Target: a refractive index of 2.520 within 0.030, among 12 crystals of three elements. Each candidate is calculated in turn with PBEsol in VASP.

The minimum direct gap of the candidates, from earlier calculations:

```
candidate,structure,minimum direct gap (eV)
Mg3ZnTe4,P-43m,1.837
ZrHfO4,Pmmn,4.183
MgTiO3,R-3,3.630
LaAlO3,cubic perovskite,3.525
YGaN2,R-3m,1.919
HfTi3O8,Immm,2.122
CaTiO3,Pnma,2.401
CsAg2I3,Cmcm,2.218
Li4Br3Cl,Pm-3m,5.253
In2SiF6,Fm-3m,3.645
HfSi3O8,C222,4.799
Li2PtCl6,Fm-3m,1.488
```

Previous results for crystals of three elements mostly pair a larger minimum direct gap with a lower refractive index, and candidates are chosen accordingly. Starting with Li4Br3Cl: refractive index 1.855. Since the result falls short, the next pick has a smaller minimum direct gap: LaAlO3 at 3.525 eV, yielding 2.201. Linear estimate for minimum direct gap: about 1.932 eV. Next YGaN2, the nearest remaining at 1.919 eV: 3.009. Above the target, so a larger minimum direct gap is tried next. CaTiO3, at 2.401 eV, gives 2.517. Close enough to 2.520, so this is the crystal sought.